Which of the crystals of space group P2_1/m has the wanted band gap

Which of 8 crystals of space group P2_1/m has a band gap of 1.80 eV, within 0.20 eV? To find out, we calculate the band gap with TPSS in VASP for one candidate after another. The crystal structures were relaxed beforehand with a different method, PBEsol.

The mean atomic mass of each candidate is already known and is listed below.

```
candidate,mean atomic mass (u)
NaClO3,21.29
KClO3,24.51
ZrHfCN,73.93
BaSO3,43.48
KIO3,42.80
MgSnO2,43.75
In2BiSb,140.09
LiClO3,18.08
```

The choice is guided by what earlier results show for crystals of space group P2_1/m: where the mean atomic mass is higher, the band gap is mostly smaller. First we calculate NaClO3, which gives 5.35 eV. Since the result exceeds the target, the next choice is ZrHfCN, whose mean atomic mass of 73.93 u is higher. It yields 0.00 eV. A straight line through the last two results puts the target at a mean atomic mass of about 56.22 u. Of the remaining candidates, MgSnO2 comes nearest (43.75 u), and it gives 1.85 eV. That matches the target of 1.80 eV, so this crystal is the one sought.